## Screening crystals of space group Pmmm by maximum zone-centre phonon frequency without LO shift

The question is which of 10 crystals of space group Pmmm has a maximum zone-centre phonon frequency without LO shift of 250 cm⁻¹, within 10 cm⁻¹. The maximum zone-centre phonon frequency without LO shift is calculated for one candidate at a time with PET-OMAD-S in UPET.

The mean nearest-neighbour distance of each candidate is known from earlier calculations and is listed below.

```
candidate    mean nearest-neighbour distance (Å)
HfNb7N8                                   2.1773
TiTaCu2                                   2.6696
TaNbW2                                    2.7774
Ti3TaSi2Ge2                               2.5895
TiNb7N8                                   2.1644
Ti7TaSi8                                  2.5971
ZrNb7N8                                   2.1820
Cd8Te7S                                   2.8975
HfPdWSi                                   2.7127
Tl2Pt10AsP                                2.5513
```

For crystals of space group Pmmm, earlier results suggest that a larger mean nearest-neighbour distance mostly goes with a lower maximum zone-centre phonon frequency without LO shift, and the choice of candidates follows this.

First candidate: HfPdWSi, with a maximum zone-centre phonon frequency without LO shift of 299 cm⁻¹. The result is above the target. I turn to a crystal with a larger mean nearest-neighbour distance, TaNbW2 (2.7774 Å), which gives 250 cm⁻¹. That matches the target of 250 cm⁻¹, and the search stops after two runs.